Finding a crystal with a target net spin moment per atom among crystals that contain tin

Among 12 crystals that contain tin, we want one with a net spin moment per atom of 1.09 μB, give or take 0.05 μB. The calculations use PBE in CP2K 2026.2 and treat one candidate per run. The following table gives the density of states near the Fermi level for each candidate, as obtained in earlier calculations.

```
candidate           DOS within 0.2 eV of the Fermi level (states/eV per atom)
MnAlCoSn (F-43m)                                                          0.5
Mn2Sn (P6_3/mmc)                                                          0.6
Ti3Sn3S2O2 (C2)                                                           0.6
FeCu2SnS4 (I-42m)                                                         0.3
MnAlNiSn (F-43m)                                                          0.6
VSi4SnC4 (P3m1)                                                           0.3
TiNbSn2O6 (P4/mmm)                                                        0.3
ZnCuSn2O6 (R3)                                                            0.4
Mn6GaSn (P-6m2)                                                           1.0
CrSnS4 (Cmmm)                                                             0.6
BaSrRuSnO6 (I-4)                                                          0.4
AlCoRuSn (P4mm)                                                           0.3
```

Earlier results for crystals that contain tin show that those with a higher density of states near the Fermi level mostly have a larger net spin moment per atom. This guides which candidate to try next. The first candidate is FeCu2SnS4, and its net spin moment per atom comes out as 0.49 μB. The target lies above this result, so the search continues with MnAlCoSn, which has a higher density of states near the Fermi level of 0.5 states/eV per atom. It yields 1.11 μB. That settles it after two runs: this crystal is the one we were looking for.